The question is which of 10 crystals with the fcc structure has an elastic constant C12 of 68 GPa, within 8 GPa. The elastic constant C12 is calculated for one candidate at a time with MACE-MPA-0 in MACE 0.3.16. The following table gives, for each candidate, the volume per atom taken from earlier calculations.

```
candidate  volume per atom (Å³)
Rh                         14.1
Pt                         15.7
Sn                         27.5
Zr                         23.3
Li                         20.0
Sb                         27.1
Pm                         34.6
Ni                         10.9
Pb                         31.3
Ag                         18.0
```

Earlier results for crystals with the fcc structure show that those with a larger volume per atom mostly have a lower elastic constant C12. This guides the choice of candidates.

1. For Pt, the first candidate, the result is 229 GPa.
2. This is above the target, so a crystal with a larger volume per atom is taken next. The choice is Pb, whose volume per atom is 31.3 Å³, and it gives 37 GPa.
3. On a linear estimate from the last two results, the target corresponds to a volume per atom of about 28.8 Å³. The nearest remaining candidate is Sn, with 27.5 Å³. It gives 49 GPa.
4. A linear estimate through the last two points indicates a volume per atom of about 21.5 Å³ for the target. The remaining candidate nearest to this is Li, at 20.0 Å³, which gives 13 GPa.
5. Against the expected tendency, Li takes the result further from the target. The volume per atom evidently does not determine the outcome alone, and the search goes on. Because the result lies below the target, the choice falls on a crystal with a smaller volume per atom, namely Ag (18.0 Å³). The calculated value is 74 GPa.

The crystal thus meets the target of 68 GPa, and the search concludes.